Calculations with PBEsol in Quantum ESPRESSO 7.5 were made for one candidate after another, to find among 10 films with (100) faces one with a work function of 3.9 eV within 0.1 eV. The following table gives the mean nearest-neighbour distance of the candidates, as found in earlier calculations.

```
candidate      crystal structure                     film  mean nearest-neighbour distance (Å)
TiNiSi2(100)                Pmmn                    7.7 Å                                2.330
ScTaAl2(100)              Pmn2_1                    3.8 Å                                2.653
VO2(100)                  rutile                    9.1 Å                                1.825
NiB(100)                    Cmcm                    7.2 Å                                1.889
Ba2Ca5(100)                 C2/m                   19.7 Å                                3.827
Hf4P4C(100)               I4/mmm                    6.8 Å                                2.387
TaWN2(100)                Pmn2_1                    6.1 Å                                2.026
Ge5Se2O8(100)                  –  11 Å, Se at the surface                                1.971
NiRuSi4(100)                C2/m                   18.6 Å                                2.320
FeCo(100)                   Cmmm                    6.9 Å                                2.365
```

For films with (100) faces, earlier results showed that the work function was mostly smaller where the mean nearest-neighbour distance was larger. The search made use of this.

Calculation began with FeCo(100), whose work function came out at 4.2 eV.

This was too high, so a crystal with a larger mean nearest-neighbour distance came next: ScTaAl2(100), with 2.653 Å. It gave 3.9 eV.

The search ended with ScTaAl2(100), whose result of 3.9 eV met the target. In total, two runs were made.